Looking among bismuth-doped crystals for one with a given change in volume per atom

Here the task is to pick, out of 15 bismuth-doped crystals, one whose change in volume per atom is 1.933 %, within 0.200 %. Each candidate is run separately with r2SCAN in the unnamed code.

For each candidate, the distance to the site's neighbours is available from earlier calculations:

```
candidate    crystal structure                      defect  mean distance to neighbours (Å)
TiNb2N3                   Cmcm  Bi-doped, cell of 24 atoms                           2.4034
ZrGeO4                  P4/nbm  Bi-doped, cell of 24 atoms                           2.0941
BaZrO3                  I4/mcm  Bi-doped, cell of 40 atoms                           2.1999
CdSnAs2                  P-4m2  Bi-doped, cell of 32 atoms                           2.8794
Si3Ge2Sn2C3                R3m  Bi-doped, cell of 40 atoms                           2.3394
ZnCd3HgSe5                  Cm  Bi-doped, cell of 40 atoms                           2.7983
ZnGeAs2                  I-42d  Bi-doped, cell of 32 atoms                           2.7470
Ag2GeS3                 Cmc2_1  Bi-doped, cell of 36 atoms                           2.6487
Cd5Hg2Te6Se               Imm2  Bi-doped, cell of 28 atoms                           2.8519
Ba2SrPt3Sb3                R32  Bi-doped, cell of 36 atoms                           2.7411
PdTe                 NiAs type  Bi-doped, cell of 32 atoms                           2.8659
TeSe5                       P1  Bi-doped, cell of 30 atoms                           2.7231
GaCuSe2                  I-42d  Bi-doped, cell of 32 atoms                           2.6233
Zn2Sn2Sb3As                 C2  Bi-doped, cell of 32 atoms                           2.8222
La3SnO3                   C2/m  Bi-doped, cell of 28 atoms                           3.8640
```

The choice is guided by a trend seen in earlier results for bismuth-doped crystals: a larger distance to the site's neighbours mostly goes with a smaller change in volume per atom.

First up is Bi-doped Ag2GeS3, which gives 1.618 %.

With the last result too low, Bi-doped TiNb2N3 follows (distance to the site's neighbours 2.4034 Å, which is smaller), and it gives 4.981 %.

A straight line through the last two results puts the target at a distance to the site's neighbours of about 2.6257 Å. Of those left, Bi-doped GaCuSe2 comes nearest (2.6233 Å), and it gives 2.073 %.

With that, the search is over, since this crystal meets the target within tolerance.